The target is a density of states at the Fermi level of 1.3 states/eV per atom, within 0.1 states/eV per atom. The candidates are 11 crystals that contain barium. Each is calculated in turn with PBEsol in VASP 6.6.1.

Each candidate's volume per atom was calculated before. The values are listed here.

| candidate | structure | volume per atom (Å³) |
|---|---|---|
| Ba2CuSe3 | P-6 | 38.497 |
| BaAu5 | P6/mmm | 21.483 |
| BaGa2 | P6/mmm | 27.999 |
| Ba2CuS3 | P-6 | 33.877 |
| BaGe | Cmcm | 31.934 |
| BaZrSi2 | Amm2 | 24.887 |
| BaSrTa2O6 | P4/mmm | 13.311 |
| Ba2TiNbSe6 | P-3m1 | 25.240 |
| Ba2CuTe3 | P-6 | 47.081 |
| BaSrMn2O6 | P4/mmm | 11.369 |
| BaPb | Cmcm | 40.297 |

Earlier results for crystals that contain barium show a pattern. Those with a larger volume per atom mostly have a higher density of states at the Fermi level. This guides the choice.

The search begins with BaSrMn2O6. It gives 0.3 states/eV per atom. This is too low. So a crystal with a larger volume per atom comes next. That is BaGe, with a volume per atom of 31.934 Å³. It gives 0.4 states/eV per atom. Too low. The next candidate needs a larger volume per atom. We take BaPb, at 40.297 Å³. The result is 0.4 states/eV per atom. The value is too low. We choose Ba2CuTe3, whose volume per atom is larger, at 47.081 Å³. It returns 1.3 states/eV per atom. This crystal fits. The search is complete after four runs.